## Number of layers and the electron affinity of CdCl2 (R-3m)

For CdCl2 (R-3m), we look for the number of layers at which the electron affinity equals 4.299 eV within a tolerance of 0.020 eV. The answer is found by running PBE+D3(BJ) calculations in VASP at several settings. Calculations in this data set can be run only at 1, 2, 3 and 5 layers, and no intermediate settings are available.

Starting at 1 layer, the value obtained is 4.032 eV.

The search began at one end of the settings, where the result turned out too low. Only one direction was left open after that, and the following run, at 2 layers, gave 4.231 eV.

Since the last change helped but did not go far enough, the next calculation is placed at 5 layers, beyond the previous setting. It gives 4.375 eV.

Since the target falls between the values obtained at 2 layers and 5 layers, a run is made at 3 layers, which lies between those settings. It gives 4.311 eV.

This is within the tolerance of the target, so the search ended here after four runs.